### Searching crystals of four elements for a target density

The aim is to find, among 11 crystals of four elements, one whose density is 6.55 g/cm³ within 0.20 g/cm³. Candidates are done one at a time, with PBEsol in VASP 6.6.1. For all candidates the mean atomic mass is known in advance.

| candidate | mean atomic mass (u) |
|---|---|
| ZrHfW2C4 (C2/m) | 85.68 |
| Cd6Te3Se2S (P31m) | 103.94 |
| AlGa7As6P2 (R3) | 64.16 |
| GaBSF4 (F-43m) | 26.94 |
| Ti5NbC3N3 (Cm) | 34.19 |
| Fe6Si2GeSn3 (P-6m2) | 68.33 |
| InCuSnBi (P3m1) | 126.51 |
| SrLiMnAs2 (I-4m2) | 59.87 |
| CaPb2TeO6 (Fm-3m) | 67.81 |
| Y2ScAl3N6 (P3m1) | 32.31 |
| V2SiSnO8 (Imm2) | 31.39 |

Earlier results on crystals of four elements give a trend. Where the mean atomic mass is higher, the density is mostly higher. The choice of candidate follows it.

The first candidate is CaPb2TeO6. Its density comes out at 8.05 g/cm³.

The result is above the target, so a crystal with a lower mean atomic mass comes next. This is SrLiMnAs2, with 59.87 u. Its result is 5.06 g/cm³.

A straight line through the last two results puts the target at a mean atomic mass of about 63.83 u. Of the candidates left, AlGa7As6P2 is closest, at 64.16 u. It gives 5.28 g/cm³.

After three runs, the search stops here. The wanted crystal should have a mean atomic mass from 64.16 u to 67.81 u. This follows from the results so far and the search rule. No remaining candidate lies in that window. The closest result was for AlGa7As6P2, with 5.28 g/cm³.